Which of 12 crystals of space group I4mm that contain oxygen has a band gap of 2.5 eV, within 0.1 eV? The band gap is calculated for one candidate at a time with LDA in GPAW 26.7.0. Before these calculations, all structures were relaxed with PBE.

Known values of mean atomic mass for the candidates:

\begin{tabular}{lr}
\hline
candidate & mean atomic mass (u) \\
\hline
ZrWO5 & 50.7 \\
CaYGaO4 & 37.5 \\
CaYAlO4 & 31.4 \\
SrLaGaO4 & 51.5 \\
LaMgAlO4 & 36.3 \\
AlBiTeO2 & 79.1 \\
InBiSeO2 & 87.0 \\
WGeO5 & 48.1 \\
Ba4ZrHf2TiO12 & 61.9 \\
SrMgTi2O6 & 30.4 \\
GaBiTeO2 & 87.7 \\
NbWO5 & 51.0 \\
\hline
\end{tabular}

Trend from earlier results, limited to crystals of space group I4mm that contain oxygen: higher mean atomic mass, mostly smaller band gap. Candidates are picked accordingly.

1. Run 1 is SrLaGaO4. Its band gap is 3.3 eV.
2. The result exceeds the target. Next is a crystal with a higher mean atomic mass, Ba4ZrHf2TiO12 (61.9 u), which gives 2.6 eV.

This is the crystal sought, and the search ends.